The task is to find, among 10 crystals that contain oxygen, one with a maximum zone-centre phonon frequency without LO shift of 608.7 cm⁻¹, give or take 10.0 cm⁻¹. Each candidate is calculated in turn with PET-OMat-S in UPET.

Each candidate's mean nearest-neighbour distance is already known from past calculations. The table gathers them in one place.

```
candidate           mean nearest-neighbour distance (Å)
MgZn2CdO4 (Amm2)                                 2.0159
ZrHfSi2O8 (Pmmm)                                 1.9077
NaAgO2 (C2/m)                                    2.1302
LiGe2BiO6 (P4/mmm)                               2.0343
ZrV3O8 (P-4m2)                                   1.9584
SrCoGe2O6 (C2/c)                                 1.8727
SrMn2O4 (I4_1/a)                                 2.0005
TeSeO6 (Pmma)                                    1.8288
Na2CoPbO4 (C2/m)                                 2.2330
VWO5 (Pmm2)                                      1.8543
```

For crystals that contain oxygen, the mean nearest-neighbour distance and the maximum zone-centre phonon frequency without LO shift tend to move in opposite directions. Earlier results show that a larger mean nearest-neighbour distance mostly means a lower maximum zone-centre phonon frequency without LO shift. The search follows that hint.

We start with ZrV3O8. The calculation gives 643.9 cm⁻¹.

That is too high, so the next candidate should have a larger mean nearest-neighbour distance. The choice is SrMn2O4, whose mean nearest-neighbour distance is 2.0005 Å. It gives 605.7 cm⁻¹.

This crystal matches 608.7 cm⁻¹ closely enough. The search is over.